In this exercise, we look for the biaxial strain in the (10-10) plane at which B (R-3m) has a density of 2.617 g/cm³, to within 0.006 g/cm³. The calculations use PET-OMAD-S in UPET. Keep in mind that runs exist for -2.4, -1.6, -0.8 and 0 % only.

The calculation at 0 % comes out at 2.505 g/cm³. We move to -0.8 %, since the value so far is too low and stretching a crystal usually lowers its density. This run gives 2.542 g/cm³.

A straight line through the last two runs reaches the target at about -2.42 %. The nearest available setting is -2.4 %, which gives 2.619 g/cm³. That is close enough to the target of 2.617 g/cm³, and we stop after three runs.